Goal for BN (zinc blende): find the pressure that gives a volume per atom of 5.770 Å³, to within 0.010 Å³. Runs are done in VASP 6.6.1 at the PW91 level. The available settings are 0, 4, 8, 12 and 16 GPa, and no others can be run.

First run at 0 GPa: 5.949 Å³. Pressure lowers the volume per atom. With the value too high, that points to 8 GPa as the next setting. Result: 5.828 Å³. Straight-line estimate: 11.8 GPa. The run at 12 GPa, nearest to it, yields 5.771 Å³. Target reached, and the search ends after three runs.